A target work function among films that contain tin

Which of 17 films that contain tin has a work function of 4.63 eV, within 0.02 eV? The work function is calculated with PBEsol in the unnamed plane-wave code, one candidate at a time.

From earlier calculations, the mean nearest-neighbour distance is known for every candidate:

```
candidate	crystal structure	film	mean nearest-neighbour distance (Å)
Ni3Sn2Sb2(001)	C2/m	5.1 Å	2.518
Cu3Sn(001)	–	10 Å, Sn at the surface	2.562
Sn4S5(001)	I4/m	5.5 Å	2.581
Fe4GeSn3(10-11)	–	8 Å, Ge at the surface	2.485
CuAu2Sn3(10-10)	P-3m1	11.1 Å	2.671
MgSnAs2(11-20)	R3m	6.4 Å	2.553
RuSn2(100)	I4/mcm	9.5 Å	2.668
Ni3Ag2Sn2(010)	Cm	6.0 Å	2.494
HgSnPb2(010)	Cm	6.8 Å	3.013
BeSnSb2(110)	I-42d	6.4 Å	2.496
MnCoSn(11-20)	P6_3/mmc	6.4 Å	2.537
Si2GeSnC2(100)	I-4m2	6.9 Å	2.008
SnSb(100)	I-4m2	8.9 Å	2.985
Al2Ni3Cu3Sn(110)	–	12 Å, Sn at the surface	2.436
AuSn2Sb2(100)	Aea2	6.6 Å	2.736
InFe4Sn3(10-11)	–	8 Å, In at the surface	2.542
SiGe3SnPb2C(010)	Amm2	12.4 Å	2.361
```

The choice is guided by earlier results for films that contain tin: where the mean nearest-neighbour distance is larger, the work function is mostly smaller. The first candidate is Cu3Sn(001), with a work function of 4.42 eV. Since the value is too low, SiGe3SnPb2C(010) is tried next for its smaller mean nearest-neighbour distance of 2.361 Å. It gives 4.41 eV. SiGe3SnPb2C(010) goes against the rule of thumb: its result lies further from the target. The mean nearest-neighbour distance alone does not decide. The search goes on. Since the value is too low, Si2GeSnC2(100) is tried next for its smaller mean nearest-neighbour distance of 2.008 Å. It gives 4.61 eV. That matches 4.63 eV within the tolerance. The search stops after three runs.